The strain along [100] under uniaxial stress at which Rb2CaHfSe4 (C2/m) reaches the mean nearest-neighbour distance I was after

For Rb2CaHfSe4 (C2/m), I searched for the strain along [100] under uniaxial stress that sets its mean nearest-neighbour distance to 2.895 Å, within 0.001 Å, using PBEsol in CP2K 2026.2. The settings available to me were limited to 0, +1.2, +2.4 and +3.6 %.

I started at 0 % and got 2.892 Å.

So far the value was too low. It is well established that stretching a crystal usually moves its atoms apart, so the next setting to try was +2.4 %, and it gave 2.899 Å.

Drawing a straight line through the last two results, I expect the target near +1.0 %. I ran the closest available setting, +1.2 %, and got 2.895 Å.

This is within the tolerance, so the search is over.